We want the change in volume per atom of AlIn3As3P (Pm) to come to -4.353 %, within 0.300 %, and ask which pressure achieves this. The answer comes from MACE-MPA-0 calculations in MACE. We can carry out runs at 1.5, 3, 4.5 and 6 GPa and at no other settings.

The search opens with a run at 1.5 GPa, which gives -2.292 %. Starting at an end of the range gave a value that was too high. That leaves a single direction to search in, and the next choice is 3 GPa. It yields -4.330 %. This is within the tolerance, and the search ends here after two runs.